For AlB7N8 (Pmm2), the task is to tune the pressure until the minimum direct gap is 2.62 eV to within 0.01 eV. The calculations were done with PBE+D3(BJ) in VASP. The calculations can only be done at 0, 1, 2 and 3 GPa. Any answer has to come from that set.

The first run, at 0 GPa, gives 2.68 eV.

Since the first run used an extreme setting and its value was too high, the search can only move one way from there. The next run, with 1 GPa, gave 2.62 eV.

Good enough, as it's inside the tolerance, and the search ends there.